**Finding a target band gap among crystals that contain hafnium**

We search among 10 crystals that contain hafnium for one with a band gap of 1.88 eV. A difference of 0.20 eV is allowed. Each candidate is calculated in turn with mBJ in VASP. We did not relax the structures again. They had been relaxed with LDA before. The known values of the mean atomic mass are these:

| candidate | structure | mean atomic mass (u) |
|---|---|---|
| HfTiPb2O6 | I4/m | 73.68 |
| HfSiO4 | Cmmm | 45.10 |
| HfSi2O6 | C222 | 36.74 |
| HfSiSnO6 | P2 | 46.81 |
| HfSnPb2O6 | P4/mmm | 80.76 |
| HfHg2Se4 | I-4 | 127.94 |
| HfTiPb2O6 | P4mm | 73.68 |
| Zr2HfTiO8 | Pmm2 | 44.73 |
| Sr2HfTiO6 | I4/m | 49.76 |
| Li2HfMoO6 | R-3 | 38.43 |

For crystals that contain hafnium, earlier results link mean atomic mass and band gap. Where the mean atomic mass is higher, the band gap is mostly smaller. This helps us pick candidates.

We start with HfSiSnO6. The result is 6.23 eV.

The result is too high. A crystal with a higher mean atomic mass should help. We choose HfHg2Se4, at 127.94 u, and get 1.61 eV.

This is too low. So we pick a crystal with a lower mean atomic mass: HfSnPb2O6, with 80.76 u. It gives 3.67 eV.

No crystal was found. The wanted mean atomic mass lies between 80.76 u and 127.94 u, judging by the results and the rule that guided the search. The untried candidates all fall outside this range. The closest was HfHg2Se4, with 1.61 eV.